### Search over share of P replaced by N for a target estimated Vickers hardness of Ga5AsP4 (Cm)

At which share of P replaced by N does the estimated Vickers hardness of Ga5AsP4 (Cm) reach 9.5 GPa, within 0.2 GPa? PET-MAD-S 1.6 calculations in UPET 0.3.1 are used to find out. Calculations are available only at 25, 50, 75 and 100 %.

Starting from 75 % gives 10.3 GPa. This is too high, and one run does not show which way to go. A second run at 100 % gives 12.9 GPa. That step moved away from the target. On the other side, 50 % gives 9.6 GPa. The value of 9.6 GPa at 50 % is within tolerance, so the search stops after three runs.